## Screening crystals that contain nitrogen by minimum direct gap

Which of 8 crystals that contain nitrogen has a minimum direct gap of 3.12 eV, within 0.09 eV? The minimum direct gap is calculated for one candidate at a time, with HSE06@PBE in GPAW. Before these calculations, the crystal structures had been relaxed with another method, PBE. The table lists the known mean atomic mass of each candidate:

| candidate | structure | mean atomic mass (u) |
|---|---|---|
| YAlInN3 | P2_1 | 45.5 |
| Hf5SiN8 | R-3m | 73.8 |
| Al5InN6 | R32 | 27.8 |
| Y2In3BN6 | Cm | 51.4 |
| Zr2N2O | P1 | 45.3 |
| HfSi2N4 | I-42d | 41.5 |
| Al2BN3 | P3m1 | 17.8 |
| YAl7N8 | P3m1 | 24.4 |

For crystals that contain nitrogen, earlier results help. When the mean atomic mass is higher, the minimum direct gap is mostly smaller. The choice follows this trend.

1. First up: Zr2N2O, with a minimum direct gap of 3.28 eV.
2. The value is above the target. Next is YAlInN3, with a higher mean atomic mass of 45.5 u. It gives 3.18 eV.

Close enough. This is the crystal with a result near 3.12 eV, and no more candidates are needed.